Screening crystals of space group R-3m for a given density

Question: which of 9 crystals of space group R-3m reaches a density of 5.3 g/cm³, within 0.2 g/cm³? Candidates are taken one by one and calculated with revPBE in Quantum ESPRESSO. The mean atomic mass of each candidate is already known and is listed below.

| candidate | mean atomic mass (u) |
|---|---|
| BaMgS2 | 56.4 |
| TiRh | 75.4 |
| TiAl | 37.4 |
| AlMo | 61.5 |
| In | 114.8 |
| NbAl | 59.9 |
| CaMgS2 | 32.1 |
| Bi | 209.0 |
| SrMgS2 | 44.0 |

Among crystals of space group R-3m, a higher mean atomic mass has mostly gone with a higher density in earlier results. The search uses this to pick candidates.

1. First calculated: AlMo, giving 6.5 g/cm³.
2. That is above the target, so the next candidate has a lower mean atomic mass: CaMgS2, at 32.1 u. It gives 2.5 g/cm³.
3. From the last two results, a straight line meets the target at a mean atomic mass of roughly 52.7 u. Among those left, BaMgS2 is nearest with 56.4 u, and its result is 3.7 g/cm³.
4. The result is too low. We move to a crystal with a higher mean atomic mass, NbAl (59.9 u), which gives 5.7 g/cm³.

Summary after four runs: the wanted crystal should have a mean atomic mass somewhere between 56.4 u and 59.9 u, going by the results and the rule behind the search. The untried candidates all lie outside this range, so the search ends here. The closest value obtained was 5.7 g/cm³, for NbAl.